This section searches 12 crystals that contain aluminium for one with a formation energy of −0.6224 eV/atom, to within 0.0300 eV/atom. Candidates are calculated one at a time with r2SCAN in the unnamed plane-wave code.

For each candidate, the mean nearest-neighbour distance is already known from earlier calculations. These values are listed below.

| candidate | structure | mean nearest-neighbour distance (Å) |
|---|---|---|
| Ta2Al3Pt | R-3m | 2.645 |
| AlInTlAs3 | Cm | 2.529 |
| Al5Co4Ru | P4/mmm | 2.466 |
| AlInAg2Te4 | P222_1 | 2.721 |
| AlGa3Cd4As4S4 | R3m | 2.414 |
| Al2PtMo | P4/mmm | 2.679 |
| Al2NiPt | Heusler | 2.576 |
| Al3InN4 | Pmmm | 2.048 |
| Sc4AlInN6 | C2 | 2.173 |
| TiAlCN | P3m1 | 2.004 |
| Al7Cd | P4/mmm | 2.834 |
| SrAlGe | P-6m2 | 2.802 |

The choice was guided by a trend seen in earlier results for crystals that contain aluminium, namely that a larger mean nearest-neighbour distance mostly comes with a higher formation energy. The first calculation is made for Sc4AlInN6 and gives −1.6069 eV/atom. The value falls short of the target, and the search therefore moves to a larger mean nearest-neighbour distance. For Al7Cd, with a mean nearest-neighbour distance of 2.834 Å, the result is 0.0896 eV/atom. A linear estimate from the two most recent results places the target near a mean nearest-neighbour distance of 2.557 Å. Among the crystals left, Al2NiPt, with 2.576 Å, is closest and yields −0.8575 eV/atom. A straight line through the last two results puts the target at a mean nearest-neighbour distance of about 2.640 Å. Of the remaining candidates, Ta2Al3Pt comes nearest, with 2.645 Å, and it gives −0.6754 eV/atom. By a linear estimate from the last two runs, the target lies at a mean nearest-neighbour distance of about 2.665 Å. The calculation for the nearest remaining candidate, Al2PtMo with 2.679 Å, gives −0.6073 eV/atom. With this result the search is complete: this crystal is the one that was looked for, and it took five runs to find it.